Which of 12 crystals of space group I-4m2 has a transverse speed of sound of 2.427 km/s, to within 0.050 km/s? The transverse speed of sound is calculated for one candidate after another with MACE-MPA-0 in MACE 0.3.16. Listed here is mean nearest-neighbour distance for the candidates, as found in earlier calculations.

```
candidate    mean nearest-neighbour distance (Å)
AlGa2SbAs2                                2.5213
ReMoB2                                    2.0872
ZrHfO4                                    2.0893
LaScAs2O8                                 1.8292
HfSiGeSnO8                                1.7742
Al5As4P                                   2.4495
YNbSi2O8                                  1.7395
NbMnN                                     2.0920
LaGdV2O8                                  1.8579
ZrHfGe2O8                                 1.8261
ZrHfSi2S8                                 2.2128
La2ZnMo3O10                               2.0710
```

Guiding the choice is a rule from earlier results for crystals of space group I-4m2: as mean nearest-neighbour distance rises, transverse speed of sound mostly falls.

The first candidate is NbMnN, with a transverse speed of sound of 3.296 km/s.

Since the result is too high, AlGa2SbAs2 is chosen next for its larger mean nearest-neighbour distance of 2.5213 Å, and it gives 2.472 km/s.

With this result the crystal that was looked for has been found.